## Change in volume per atom of NaAs (P2_12_12_1) as a function of pressure

The question is: what pressure brings the change in volume per atom of NaAs (P2_12_12_1) to -3.7 %, to within 0.4 %? The calculations use PBEsol in VASP. Only the following settings can be used in a run: 1, 2, 3 and 4 GPa.

Run 1 is at 4 GPa and gives -11.3 %. The result of the first run, made at the edge of the range of settings, was below the target. This leaves settings on one side only. Of these, 2 GPa is run next, with the result -6.6 %. A straight line through the last two runs reaches the target at about 0.8 GPa. The nearest available setting is 1 GPa, and it gives -3.6 %. This result is within the tolerance, and the search ends after three runs.